# A wanted maximum gap near the Fermi level among silicon-doped crystals: search notes

Target: a maximum gap near the Fermi level of 0.98 eV (tolerance 0.10 eV) among 11 silicon-doped crystals. I run LDA in VASP 6.6.1 on one candidate after another.

The distance to the site's neighbours of every candidate is known from earlier calculations. I list them here.

| candidate | crystal structure | defect | mean distance to neighbours (Å) |
|---|---|---|---|
| AlGa2AsP2 | P3m1 | Si-doped, cell of 24 atoms | 2.317 |
| Al2InN3 | Cmc2_1 | Si-doped, cell of 24 atoms | 1.794 |
| Al2CdS4 | I-4 | Si-doped, cell of 35 atoms | 2.139 |
| C | diamond | Si-doped, cell of 54 atoms | 1.719 |
| Ga3InO6 | R3 | Si-doped, cell of 40 atoms | 1.838 |
| GaInO3 | P6_3/mmc | Si-doped, cell of 30 atoms | 1.846 |
| Ga6As5P | P3m1 | Si-doped, cell of 36 atoms | 2.349 |
| Mg2AlGa3O8 | Imm2 | Si-doped, cell of 28 atoms | 1.824 |
| GaAlN2 | P3m1 | Si-doped, cell of 36 atoms | 1.769 |
| InAlN2 | P3m1 | Si-doped, cell of 36 atoms | 1.813 |
| YScAl2N4 | P2/m | Si-doped, cell of 32 atoms | 2.047 |

Earlier results for silicon-doped crystals show that those with a larger distance to the site's neighbours mostly have a smaller maximum gap near the Fermi level. I use this to choose the next candidate.

I begin with Si-doped GaInO3 and get 1.56 eV.

That is above the target. I move to a larger distance to the site's neighbours and take Si-doped Al2CdS4 (2.139 Å), which gives 2.71 eV.

Against the rule of thumb, Si-doped Al2CdS4 takes me further from the target. The distance to the site's neighbours alone does not decide it, and I go on. Since the value is too high, I pick Si-doped Ga6As5P, whose distance to the site's neighbours is larger at 2.349 Å. Result: 0.47 eV.

Taking the last two results as a straight line, the target lies at a distance to the site's neighbours near 2.301 Å, so I calculate Si-doped AlGa2AsP2 (2.317 Å) next: 0.97 eV.

This is the crystal sought. Search finished after four runs.